Strain along [11-20] under uniaxial stress that gives HfTa4NbC6 (P3m1) the wanted transverse strain

The goal is a transverse strain of -0.3 % for HfTa4NbC6 (P3m1), within 0.1 %. The setting varied is the strain along [11-20] under uniaxial stress. Calculations use PET-OMat-S in UPET 0.3.1. The available settings are limited to -2.4, -1.2, +1.2 and +2.4 %.

The starting setting is -2.4 %. The calculated value there is 0.6 %. The value so far is too high. Since a crystal that is stretched in one direction usually shrinks across it, the next setting is taken from the side this points to. That setting is +1.2 %. It gives -0.3 %. The target of -0.3 % is reached within the tolerance. The search stops after two runs.